# Finding a crystal with a set band gap among crystals that contain cadmium

Of 13 crystals that contain cadmium, we looked for one with a band gap of 1.06 eV to within 0.07 eV, calculating the band gap with PBEsol in Quantum ESPRESSO for one candidate at a time. Earlier calculations had given the formation energy for every candidate, as listed below.

| candidate | formation energy (eV/atom) |
|---|---|
| ZnCd2Br4F2 (I4/mmm) | -1.22 |
| Zn4CdSe5 (I-4m2) | -0.63 |
| Mg2ZnCd5O8 (Cm) | -1.47 |
| Zn4CdO5 (Cm) | -1.36 |
| CaCdAsI (Pmm2) | -0.73 |
| K4CdSb2 (R-3m) | -0.40 |
| CdIrSi3 (I4mm) | -0.17 |
| CdPb3Se3S (R3m) | -0.52 |
| Cd8Te4SeS3 (P3m1) | -0.45 |
| CdRh2Sn (Heusler) | -0.36 |
| In4CdP4S (R3m) | -0.29 |
| MgTiCdSnO6 (R3) | -2.22 |
| MgZn4CdO6 (P3) | -1.59 |

Among crystals that contain cadmium, earlier results had shown that the band gap was mostly smaller where the formation energy was higher. We used this to pick candidates. First, CdIrSi3 was calculated and gave 0.00 eV. This was too low, so the next candidate had a lower formation energy: ZnCd2Br4F2, at -1.22 eV/atom. It gave 1.73 eV. Following a straight line through the last two points to a formation energy of about -0.81 eV/atom, we chose CaCdAsI (-0.73 eV/atom). The result was 1.03 eV. This was the crystal the search had been looking for, found after three runs.